## Volume per atom of BaSnO2 (P2_1/c) as a function of share of Ba replaced by Sr

The question addressed is at which share of Ba replaced by Sr the volume per atom of BaSnO2 (P2_1/c) comes to 17.13 Å³, within 0.10 Å³. It is answered with SevenNet-l3i5+D3(BJ) calculations in SevenNet. No settings other than 0, 25, 50, 75 and 100 % can be used for runs.

At 50 %, a value of 18.66 Å³ is obtained in the first run. This is too high, and one run does not show which way to go, so a second run is made at 0 %. It gives 19.80 Å³. As the result moved away from the target, the next run is placed on the other side, at 100 %, where 17.13 Å³ is obtained. The target of 17.13 Å³ is thereby met within the tolerance. No further runs are needed.